A crystal with a band gap on the k-point mesh of 2.01 eV, to within 0.10 eV, is to be found among 11 crystals that contain thallium. Each candidate is calculated in turn with PBE+U in VASP. A gap below 0.1 eV counts as zero.

Earlier calculations provide the formation energy of every candidate. The values are shown below.

| candidate | formation energy (eV/atom) |
|---|---|
| Tl2CoAuF6 (P-1) | -1.868 |
| Tl2Co2O3 (P4_32_12) | -0.936 |
| GdTl9S6 (I4/m) | -0.755 |
| InTlCo6O8 (I4/m) | -1.164 |
| NaV2TlO6 (C2/c) | -2.212 |
| EuMgTl (Pnma) | -0.303 |
| MnTl2SiO5 (P4/nmm) | -1.896 |
| V2TlPbF9 (C2/c) | -2.927 |
| EuTl3Sb2As (P6_3/mmc) | -0.153 |
| CrTl2AgF6 (Fm-3m) | -2.325 |
| SrMnTlO4 (P2_12_12_1) | -1.984 |

The choice was guided by earlier results for crystals that contain thallium, in which the band gap on the k-point mesh is mostly smaller where the formation energy is higher.

1. For the first candidate, GdTl9S6, a value of 1.00 eV is found.
2. A crystal with a lower formation energy is required, as the last value is too low. Tl2CoAuF6, whose formation energy is -1.868 eV/atom, yields 0.55 eV.
3. The result for Tl2CoAuF6 does not follow the rule of thumb and lies further from the target. Other factors besides the formation energy evidently play a part. The search continues. With the result too low, V2TlPbF9 is taken next, as its formation energy of -2.927 eV/atom is lower. It gives 2.03 eV.

The target 2.01 eV is thereby met, so this crystal was taken as the one looked for.